Determination of the thickness of a film with (010) faces at which MgZnO2 (Pmc2_1) attains a target ionisation energy

The aim was to find the thickness of a film with (010) faces for which the ionisation energy of MgZnO2 (Pmc2_1) equals 5.181 eV to within 0.004 eV. To this end, r2SCAN+rVV10 calculations were run with the unnamed code. The accessible settings are restricted to 5.6, 11.2, 16.8 and 22.4 Å, and no runs are possible at any other value.

The starting point was 22.4 Å, for which 5.170 eV was found. A value below the target was obtained in the first run, which used a setting at one end of the range. The search is therefore continued on the one remaining side, with 16.8 Å. The result is 5.171 eV. The previous change proved too small. Proceeding in the same direction, a run at 11.2 Å was carried out and yielded 5.181 eV. The target of 5.181 eV is thus met within the tolerance, and the search is ended after three runs.